## Finding the biaxial strain in the (0001) plane that gives KInS2 (R-3m) the wanted minimum direct gap

To find out at which biaxial strain in the (0001) plane the minimum direct gap of KInS2 (R-3m) equals 2.27 eV within 0.01 eV, a series of PBE runs was made in FLEUR. The crystal structures were relaxed with PBEsol before these calculations. The available runs cover -0.75, 0, +0.75 and +1.5 %, and nothing in between or beyond.

The search begins at 0 %, with a result of 2.25 eV.
That is too low, and one run doesn't show which way to go, so a second run follows at +1.5 %. It gives 2.18 eV.
A linear estimate from the last two runs points to about -0.43 %. We use -0.75 %, the closest setting available, and get 2.28 eV.
That is within the tolerance, so the search stops here.